### Search for a target minimum direct gap among crystals that contain magnesium

Using PBE+D3(BJ) in VASP, the minimum direct gap of 12 crystals that contain magnesium is calculated one candidate at a time until one lies within 0.1 eV of 3.6 eV. Structural relaxation was done separately, with PBE, before these calculations. Each candidate's mean atomic mass is known beforehand and is given here.

| candidate | structure | mean atomic mass (u) |
|---|---|---|
| MgZnO2 | R-3m | 30.42 |
| MgZnIn4O8 | F-43m | 48.35 |
| MgCdS2 | P3m1 | 50.21 |
| MgZn4S5 | R3m | 44.61 |
| Mg4CdO5 | I4/m | 28.96 |
| MgS | P3m1 | 28.18 |
| MgAl2O4 | Imma | 20.32 |
| MgGaInO4 | R3m | 38.98 |
| Mg4ZnO5 | I4/m | 24.26 |
| Mg4CdTe4S | Imm2 | 75.21 |
| MgSiO3 | C2/c | 20.08 |
| MgCd3S4 | Amm2 | 61.22 |

The choice is guided by earlier results for crystals that contain magnesium, in which a higher mean atomic mass mostly coincides with a smaller minimum direct gap. For the first candidate, MgSiO3, the minimum direct gap comes out as 4.6 eV. This is too high, so a crystal with a higher mean atomic mass is next: MgGaInO4, with a mean atomic mass of 38.98 u. It gives 2.1 eV. From a straight line through the two latest results, the target corresponds to a mean atomic mass of roughly 27.64 u. Among the remaining crystals, MgS (28.18 u) is closest. Its result is 3.4 eV. Joining the last two results by a straight line gives about 26.52 u as the mean atomic mass for the target. Mg4ZnO5, with 24.26 u, is nearest among those left and gives 3.6 eV. With a result inside the tolerance, this is the crystal sought, found after four runs.